Tuning the volume per atom of CrCo2CuO4 (C2/m) by biaxial strain in the (001) plane

Here we look for the biaxial strain in the (001) plane at which the volume per atom of CrCo2CuO4 (C2/m) equals 10.579 Å³, within 0.020 Å³, based on PET-OMat-S calculations in UPET. Runs are available only at the following settings: 0, +0.8, +1.6 and +2.4 %.

Starting at 0 %, the calculation gives 10.542 Å³.

So far the result is too low. It is known that stretching a crystal usually gives it more volume, which points the search toward +0.8 %. That run gives 10.627 Å³. Here the search runs out of settings. The result for 0 % and the result for +0.8 % sit on either side of 10.579 Å³, but neither is within the tolerance. Of the two, 0 % comes closest with 10.542 Å³. Joining the two results with a straight line reaches 10.579 Å³ near +0.35 %.